**Screening of crystals that contain tungsten for maximum zone-centre phonon frequency without LO shift**

Which of 13 crystals that contain tungsten has a maximum zone-centre phonon frequency without LO shift of 282.60 cm⁻¹, within 9.00 cm⁻¹? To answer this, the maximum zone-centre phonon frequency without LO shift is calculated for one candidate at a time with MACE-MPA-0+D3(BJ) in MACE 0.3.16.

The table below gives the mean atomic mass of each candidate, which is available in advance.

```
candidate         mean atomic mass (u)
W4Te3Se5 (Cm)                    126.1
WMo3S8 (Imm2)                     60.7
KNbWO6 (Imma)                     45.8
W2Mo2SeS7 (Cm)                    71.9
W2Mo2TeSe7 (Pm)                  103.3
WMoTeS3 (Imm2)                    83.9
W4MoS10 (Cm)                      76.8
W2MoSe2S4 (Cm)                    83.3
WMoTe2S2 (P-6m2)                  99.9
WMoTeSe3 (C2/m)                  107.4
W3MoTe8 (Pmm2)                   139.0
WS2 (R3m)                         82.7
WMoTe4 (P-6m2)                   131.7
```

For crystals that contain tungsten, earlier results indicate that the maximum zone-centre phonon frequency without LO shift is mostly lower where the mean atomic mass is higher. This trend guides the choice.

First in line is KNbWO6. Its calculated maximum zone-centre phonon frequency without LO shift is 938.19 cm⁻¹. Because the last result is too high, W3MoTe8 is chosen next for its higher mean atomic mass, 139.0 u. It yields 249.58 cm⁻¹. From a straight line through the two latest points, a mean atomic mass of about 134.5 u is expected to meet the target. Next comes WMoTe4, whose mean atomic mass of 131.7 u is the closest available, with a result of 261.17 cm⁻¹. According to a linear estimate from the last two results, the target corresponds to a mean atomic mass of about 118.2 u. The nearest remaining candidate is W4Te3Se5, at 126.1 u, which yields 276.98 cm⁻¹. That crystal meets the target of 282.60 cm⁻¹, and the search stops here.